**Setting the biaxial strain in the (001) plane to reach a wanted mean nearest-neighbour distance for GaN (zinc blende)**

The task: find the biaxial strain in the (001) plane at which GaN (zinc blende) has a mean nearest-neighbour distance of 1.9657 Å, give or take 0.0009 Å. Each trial is a PBEsol calculation run in the unnamed code. The available settings are limited to 0, +1, +2 and +3 %.

Run one is at 0 % and yields 1.9477 Å.

So far the result is too low. Here it helps that stretching a crystal usually moves its atoms apart. Following that, we move to +1 %, which gives 1.9536 Å.

Using a linear estimate through the last two points gives about +3.1 %. The nearest setting is +3 %, and there the value is 1.9655 Å.

That is within the tolerance of the target, so no further runs are needed.